**Finding the thickness of a film with (001) faces that gives FeSi (P2_13) the wanted mean nearest-neighbour distance**

We're searching for the thickness of a film with (001) faces that gives FeSi (P2_13) a mean nearest-neighbour distance of 2.2864 Å, plus or minus 0.0010 Å, by running PET-MAD-S 1.6 in UPET at several settings. We can only run the calculation at a fixed set of settings, namely 4.4, 6.6, 8.8 and 11.1 Å.

The first run, at 4.4 Å, gives 2.2982 Å. So the opening run was at the edge of the range, and it gave too high a value. There is no room to go further out, which means every remaining candidate is on one side. We take 8.8 Å next and get 2.2749 Å. The target lies between the results at 4.4 Å and 8.8 Å, so we try 6.6 Å, which sits between them. It gives 2.2866 Å. That meets the target of 2.2864 Å within the tolerance. The search took three runs in total.